## Target ionisation energy in sheets that contain hafnium

Goal: find, among 11 sheets that contain hafnium, a crystal whose ionisation energy is within 0.04 eV of 6.13 eV. The ionisation energy of each candidate is calculated separately with optB88-vdW in CP2K. The structures had been relaxed with PBE+D3(BJ) before these calculations.

Earlier calculations already provide the band gap for each candidate. These values are:

```
candidate           form  band gap (eV)
Hf2Se3S     single layer          0.695
ZrHf3Se8    single layer          0.535
HfSn2Se6    single layer          0.339
ZrHf3N4Cl4  single layer          2.253
HfTiS4          2 layers          0.360
Hf3SeS5     single layer          1.069
ZrHfS4          2 layers          1.087
HfBrN           2 layers          2.302
ZrHfN2Cl2   single layer          2.114
ZrHf2S6         2 layers          1.124
ZrHfSn2S8   single layer          1.328
```

Earlier results show a trend for sheets that contain hafnium. Those whose band gap is larger mostly have a higher ionisation energy, and this guides the selection.

First, ZrHfSn2S8 is calculated. Its ionisation energy is 6.84 eV. Since the value is above the target, the next candidate has a smaller band gap: HfSn2Se6 at 0.339 eV, giving 6.14 eV. This value matches the target of 6.13 eV within the tolerance, so the search ends with this crystal.